Search of crystals that contain indium for a given band gap

Search across 13 crystals that contain indium. Target band gap: 3.8 eV ± 0.1 eV. Each candidate is run with optB88-vdW in SIESTA 5.4.2. Geometry came from a prior PBE relaxation.

Known mean atomic mass for each candidate:

| candidate | mean atomic mass (u) |
|---|---|
| InC6 (P6/mmm) | 26.70 |
| ScAlIn2N4 (P4mm) | 44.70 |
| ScIn5N6 (Pmm2) | 58.59 |
| In5Sn (R32) | 115.47 |
| ScAl2InCd2O8 (Pm) | 40.47 |
| Sc3InO6 (R3) | 34.57 |
| Sc3InN4 (C2/m) | 38.21 |
| GaInAs2 (P3m1) | 83.60 |
| Ga3InAs4 (R3m) | 77.96 |
| AlIn5P6 (Pm) | 65.58 |
| InAg3 (C2/m) | 109.61 |
| ScGa2InN4 (R3m) | 44.41 |
| GaIn3Sb4 (R3m) | 112.65 |

The choice follows a trend seen before in crystals that contain indium. A higher mean atomic mass there mostly means a smaller band gap. Run 1, ScGa2InN4: 0.9 eV. This lies below the target. A crystal with a lower mean atomic mass is tried next: Sc3InO6, at 34.57 u. The result is 3.8 eV. That matches the target of 3.8 eV, so this crystal is the answer. Search closed after two runs.